# Searching among crystals that contain antimony for a chosen longitudinal speed of sound

There are 12 crystals that contain antimony to choose from, and the target is a longitudinal speed of sound of 3.28 km/s, within 0.04 km/s. Each candidate gets its own PET-OMat-S calculation in UPET.

The table below lists the mean nearest-neighbour distance of each candidate, taken from earlier calculations.

<table>
<tr><th>candidate</th><th>mean nearest-neighbour distance (Å)</th></tr>
<tr><td>MnNi2Sb (Pm-3m)</td><td>2.564</td></tr>
<tr><td>ZnNiSb2 (P-3m1)</td><td>2.621</td></tr>
<tr><td>Ni3Sn2BiSb (Cm)</td><td>2.620</td></tr>
<tr><td>GaIn4Sb3As2 (Cm)</td><td>2.675</td></tr>
<tr><td>In4BiSbP2 (Pmm2)</td><td>2.697</td></tr>
<tr><td>Ga3SbAsP (P3m1)</td><td>2.470</td></tr>
<tr><td>Li6CoSb2 (P-62m)</td><td>2.771</td></tr>
<tr><td>Zr4Co4Sb3P (P-43m)</td><td>2.578</td></tr>
<tr><td>In3Sb2P (P3m1)</td><td>2.725</td></tr>
<tr><td>In4Sb2PN (Pmm2)</td><td>2.571</td></tr>
<tr><td>LaZnAuSb2 (P3m1)</td><td>2.811</td></tr>
<tr><td>Ga5BiSb4 (Cm)</td><td>2.698</td></tr>
</table>

Among crystals that contain antimony, a larger mean nearest-neighbour distance has mostly gone together with a lower longitudinal speed of sound in earlier results, and that pattern guides the search.

Starting with Ni3Sn2BiSb, the calculation gives 3.89 km/s.

Since the value is above the target, In3Sb2P follows, its mean nearest-neighbour distance of 2.725 Å being larger. It returns 3.64 km/s.

Above the target, then. Next in line is Li6CoSb2, chosen for its larger mean nearest-neighbour distance of 2.771 Å, and it gives 3.81 km/s.

The result for Li6CoSb2 moved away from the target, against the rule of thumb, so mean nearest-neighbour distance is not all that counts. The search goes on. Since the value is above the target, LaZnAuSb2 follows, its mean nearest-neighbour distance of 2.811 Å being larger. It returns 3.30 km/s.

That matches the target of 3.28 km/s, so this crystal is the one sought.